The target is a strain normal to the plane of 0.5 % for TaNbO5 (Pm), with a tolerance of 0.1 %. We vary the biaxial strain in the (001) plane and calculate each setting with PBEsol in SIESTA 5.4.2. Keep in mind that calculations can be run only at -1.5, -0.75, +0.75 and +1.5 %, so the answer has to be one of these settings.

Our starting point is −1.5 %, which gives 1.0 %. The result so far is too high, and a crystal that is stretched in a plane usually gets thinner across it. On that basis the search continues with +0.75 %, which returns −0.5 %. Drawing a straight line through the last two results, we expect the target at about −0.75 %. The nearest setting we can use is −0.75 %, and it gives 0.5 %. With this result inside the tolerance, the search is complete. It took three runs in total.